# Candidates from crystals of four elements for a required density of states near the Fermi level

Using LDA in GPAW 26.7.0, calculate the density of states near the Fermi level of 10 crystals of four elements one by one until one comes to 0.23 states/eV per atom within 0.02 states/eV per atom. The crystal structures used here come from relaxations done with rVV10.

Before starting, the mean atomic mass of each crystal is available, as follows.

| candidate | structure | mean atomic mass (u) |
|---|---|---|
| TaSi4Ge2C3 | P3m1 | 47 |
| InGe2SbTe5 | P3m1 | 113 |
| Si3Sn2Pb2C3 | P3m1 | 77 |
| Si3GeSnC3 | P3m1 | 39 |
| TiSnPb2S6 | Pm | 77 |
| NbReTeSe3 | P3m1 | 107 |
| GaB3Sb2N2 | Pmm2 | 47 |
| Cd2FeBr5Cl | P3m1 | 80 |
| Fe2P2Se3S3 | Cm | 51 |
| NaHgB2C2 | P-3m1 | 45 |

In earlier results for crystals of four elements, a higher density of states near the Fermi level was mostly found together with a higher mean atomic mass. This steers the choice.

Run 1: Cd2FeBr5Cl, with a density of states near the Fermi level of 0.62 states/eV per atom. Result above target. Next candidate Si3GeSnC3, whose mean atomic mass of 39 u is lower. It gives 0.22 states/eV per atom. Match found: this is the crystal that was looked for. Search closed.